The aim here is a Debye temperature of 257 K for GaIn3P4 (Amm2), to within 4 K, by adjusting the share of P replaced by As. Each trial is a calculation with MACE-MPA-0+D3(BJ) in MACE. The calculations can only be carried out at a fixed set of settings, namely 0, 25, 50, 75 and 100 %.

A first calculation at 75 % yields 236 K. The value is below the target, but from one run we cannot yet tell which way the setting should change. A second run at 100 % gives 222 K.

That step moved the result away from the target. Turning around, we try 25 % and get 277 K. A straight line through the last two runs reaches the target at about 52 %. The nearest available setting is 50 %, which gives 255 K. The target of 257 K has now been reached closely enough, and the search finishes after four runs.

A summary of all these runs, in the order in which they were made, is given in the table.

\begin{tabular}{lr}
\hline
share replaced (\%) & elastic Debye temperature (K) \\
\hline
75 & 236 \\
100 & 222 \\
25 & 277 \\
50 & 255 \\
\hline
\end{tabular}